This part looks for the biaxial strain in the (001) plane that gives TaReMo2P4 (Pmm2) a density of 9.55 g/cm³, within 0.02 g/cm³. All runs use PBE in VASP 6.6.1. We can only run the calculation at -2, -1, 0, +1 and +2 %.

The starting point is -1 %, with a result of 9.69 g/cm³. With the value too high at this point, the physics helps: stretching a crystal usually lowers its density. Following that, the next setting is +1 %, which gave 9.49 g/cm³. A linear estimate based on the last two runs gives about +0.4 %. The closest available choice is 0 %, which yields 9.59 g/cm³. The search ends without a match. Results for 0 % and +1 %, two neighbouring settings, fall on either side of 9.55 g/cm³, and neither is close enough. The nearest is 0 %, which gave 9.59 g/cm³. Interpolating linearly between them gives about +0.4 % for the target.